**Log: mean nearest-neighbour distance of Al2Cu (antifluorite) as a function of thickness of a film with (110) faces**

Using MACE-MPA-0 in MACE 0.3.16, I vary the thickness of a film with (110) faces until the mean nearest-neighbour distance of Al2Cu (antifluorite) is 2.4817 Å to within 0.0006 Å. The settings open to me are 6.1, 8.1, 10.1 and 12.2 Å, and nothing else.

The first run, at 10.1 Å, gives 2.4912 Å. Too high. With a single point I cannot tell the direction, so I tried 6.1 Å as well and got 2.4817 Å. That matches 2.4817 Å within tolerance. Done.